### Screening crystals that contain niobium for a specified maximum zone-centre phonon frequency without LO shift

This section searches 15 crystals that contain niobium for a maximum zone-centre phonon frequency without LO shift of 691 cm⁻¹, with a tolerance of 20 cm⁻¹. We compute the maximum zone-centre phonon frequency without LO shift of one candidate after another with PET-MAD-S 1.6 in UPET 0.3.1. The starting point is the bulk modulus of each candidate, which earlier calculations supply as follows.

| candidate | bulk modulus (GPa) |
|---|---|
| HfNb2MoN4 (Pmm2) | 246.3 |
| ZrHf2NbN4 (P-6m2) | 230.9 |
| NbWMo2 (Heusler) | 181.7 |
| NbVPC (P-6m2) | 222.2 |
| Ta2Nb5VN8 (P3m1) | 225.9 |
| TaNbRu6 (P4/mmm) | 240.8 |
| Ta2NbWC4 (R3m) | 280.1 |
| NbW3CN3 (P3m1) | 297.0 |
| NbW2CN2 (Pm) | 289.5 |
| Ba4ScNbSe8 (C2/m) | 46.9 |
| TaNb2 (cubic Laves) | 164.4 |
| Ti2NbSi2Ge (P2/m) | 125.8 |
| Nb2W3 (Fmmm) | 182.9 |
| NbB2 (P6/mmm) | 198.2 |
| Zr2Nb2CN3 (R-3m) | 246.0 |

Among crystals that contain niobium, a higher bulk modulus mostly goes with a higher maximum zone-centre phonon frequency without LO shift, as earlier results show. The search uses this relation to choose its candidates.

1. For NbVPC, our first candidate, the calculation yields 588 cm⁻¹.
2. This result is too low, so we turn to a crystal with a higher bulk modulus: HfNb2MoN4, whose bulk modulus is 246.3 GPa. It gives 690 cm⁻¹.

This is the crystal the search looks for, and the search ends after two runs.